The aim is to find the pressure at which the band gap of Si2N2O (Cmc2_1) reaches 5.4 eV, within 0.1 eV. Calculations with LDA in Quantum ESPRESSO 7.5 are used to answer this. Calculations are available only at the settings 0, 1.5, 3 and 6 GPa.

At 1.5 GPa, the first calculation yields 5.1 eV.

This is too low. A single run does not show which way the setting should move, so a second run is made at 6 GPa. It gives 5.4 eV.

Since this value is within the tolerance of the target value, no further runs are needed.